## Finding the pressure that gives Zr3Hf2O10 (R-3m) a chosen band gap

I tried to determine the pressure at which Zr3Hf2O10 (R-3m) reaches a band gap of 3.36 eV, allowing a deviation of 0.01 eV. All runs were done with PBE in SIESTA. Only 0, 2, 4, 6 and 8 GPa could be used as settings in my runs.

The first calculation was at 0 GPa, and the result was 3.32 eV. The starting setting was already at the limit of the range, and the value was too low, so only one direction was left to search. The run with 2 GPa gave 3.34 eV. The straight line through the two most recent points meets the target at about 4.0 GPa, so I chose 4 GPa as the nearest possible setting. This gave 3.36 eV. Because this result is within the tolerance of the target, I did not need any further runs.